## Picking out one of the films with (100) faces by its band gap

Out of 10 films with (100) faces, which one has a band gap of 1.439 eV within 0.100 eV? Candidates are calculated one at a time with r2SCAN in the unnamed plane-wave code to answer this. Earlier calculations already give the mean nearest-neighbour distance for every candidate, as listed here:

```
candidate        crystal structure                     film  mean nearest-neighbour distance (Å)
KNi2Se2(100)                I4/mmm                    5.8 Å                               2.4763
Zn3Hg2Se5(100)                Imm2                    8.2 Å                               2.4479
Ag3AsS4(100)                Pmn2_1                   11.6 Å                               2.2996
VNi3(100)                   I4/mmm                    7.1 Å                               2.3969
LaTaSiGeO8(100)              I-4m2                    6.9 Å                               1.7743
Bi2SO2(100)                   Pnnm                    7.6 Å                               2.2711
CO2(100)                  P4_12_12                    9.9 Å                               1.3143
GeSn(100)                        –  11 Å, Sn at the surface                               2.6945
Sr2HfSnO6(100)                I4/m                    8.7 Å                               2.1058
Al2Cu3Sn(100)                    –  11 Å, Sn at the surface                               2.5280
```

Since earlier results for films with (100) faces show that a larger mean nearest-neighbour distance mostly comes with a smaller band gap, that relation is used to decide which candidate to try.

1. The search begins with GeSn(100), for which the band gap is 0.000 eV.
2. Being too low, this calls for a candidate with a mean nearest-neighbour distance that is smaller. VNi3(100), at 2.3969 Å, gives 0.000 eV.
3. The result is too low, so a crystal whose mean nearest-neighbour distance is smaller comes next. That is Bi2SO2(100) (2.2711 Å), which gives 1.983 eV.
4. The last two results, joined by a straight line, suggest a mean nearest-neighbour distance of about 2.3056 Å. That makes Ag3AsS4(100) the next choice, with 2.2996 Å, and it returns 1.412 eV.

This crystal fits the requirement, so no further candidates need to be checked.